Which of 8 crystals that contain sulfur has a formation energy of −0.8178 eV/atom, within 0.0200 eV/atom? To find out, we run SCAN+rVV10 calculations in VASP 6.6.1, one candidate per run. For every candidate, we already know the mean atomic mass, listed here:

| candidate | mean atomic mass (u) |
|---|---|
| AsS (wurtzite) | 53.5 |
| PdSnS (Pca2_1) | 85.7 |
| SiS2 (I-42d) | 30.7 |
| Li2MgSiSe3S (Cm) | 41.9 |
| ZnCd2SeS2 (Imm2) | 72.2 |
| Bi4Te4SO (P2/m) | 139.4 |
| HgPtS2 (P3m1) | 114.9 |
| Na2CuPS4 (I-4) | 33.6 |

Here is what guides the choice: among crystals that contain sulfur, a higher mean atomic mass mostly goes with a higher formation energy, going by earlier results.

We start with PdSnS, whose formation energy comes out as −0.6155 eV/atom. That is too high, so a crystal with a lower mean atomic mass comes next: ZnCd2SeS2, with a mean atomic mass of 72.2 u. It gives −0.7902 eV/atom. The value is too high. A crystal with a lower mean atomic mass is taken next, AsS (53.5 u), and gives 0.3677 eV/atom. That didn't go as expected. With AsS we landed further from the target, so clearly the mean atomic mass isn't all that matters. Since the value is too high, the next candidate is SiS2, with a lower mean atomic mass of 30.7 u. Its result is −0.8103 eV/atom. This is the crystal that meets −0.8178 eV/atom, and we stop.